At what biaxial strain in the (001) plane is the volume per atom of TiSiO4 (Cmmm) equal to 9.20 Å³, within 0.02 Å³? PBEsol calculations in VASP give the answer. The search is limited to -1.5, -0.75, 0, +0.75 and +1.5 %, as runs at other settings are not possible.

Starting at 0 % gives 9.12 Å³. The current value is too low. It is known that stretching a crystal usually gives it more volume. This points to +1.5 %, and the run there gives 9.31 Å³. By a straight line through the last two points, the target lies at about +0.63 %. +0.75 % is the nearest setting and gives 9.21 Å³. That result is close enough to 9.20 Å³. The search stops after three runs.